## Target volume per atom in crystals that contain indium

Which of 9 crystals that contain indium has a volume per atom of 25.3 Å³, within 0.5 Å³? The volume per atom is calculated with PBEsol in VASP, one candidate at a time.

The following table gives the mean atomic mass, known in advance, for all candidates:

| candidate | structure | mean atomic mass (u) |
|---|---|---|
| GaInTlAs3 | C222_1 | 102.28 |
| GaInP2 | Ima2 | 61.62 |
| InTl | R-3m | 159.60 |
| InSb3 | Cu3Au type | 120.03 |
| In2Ni3S2 | R-3m | 67.12 |
| In8SbAs7 | F-43m | 97.80 |
| GaIn3Cu4Se8 | C2 | 81.26 |
| GaInAs2 | Ima2 | 83.60 |
| InH | CsCl type | 57.91 |

Earlier results for crystals that contain indium show that a higher mean atomic mass mostly goes with a larger volume per atom. This guides the choice among these candidates. For the first candidate, GaIn3Cu4Se8, the volume per atom is 23.5 Å³. Too low. Next comes In8SbAs7, whose mean atomic mass is higher at 97.80 u. Its result is 29.0 Å³. A linear estimate from the last two results points to a mean atomic mass of about 86.67 u. The closest candidate left is GaInAs2, with 83.60 u. Its result is 25.4 Å³. Its result lies within the tolerance of the target value, 25.3 Å³. This crystal is the one sought.